This entry records a search among 11 crystals that contain fluorine for one with a band gap of 5.45 eV, to within 0.30 eV. Candidates are calculated one after another using HSE03 in VASP. Structural relaxation was carried out separately, with PBE, before the present calculations. For all candidates, the mean atomic mass is available in advance. The values are as follows.

```
candidate         mean atomic mass (u)
Rb2HfF6 (P-3m1)                  51.49
Al2FeF9 (P-3m1)                  23.40
Na2ScTe2F (Cmmm)                 60.86
KAlF4 (I-4m2)                    23.68
KF (rock salt)                   29.05
BaZnAsF (P4/nmm)                 74.16
KScF4 (I-4m2)                    26.67
BaZnBiF (P4/nmm)                107.67
BaCeO2F2 (R3m)                   57.91
NiF2 (P4_2/mnm)                  32.23
VF2 (rutile)                     29.65
```

Among crystals that contain fluorine, a higher mean atomic mass has in earlier results mostly gone with a smaller band gap, and the selection is made accordingly. First, BaZnAsF was calculated, giving 0.87 eV. The value lies below the target. The next calculation was for NiF2, which has a lower mean atomic mass (32.23 u), and the result was 5.58 eV. The result matches the target of 5.45 eV, so this is the crystal that was looked for. The search took two runs.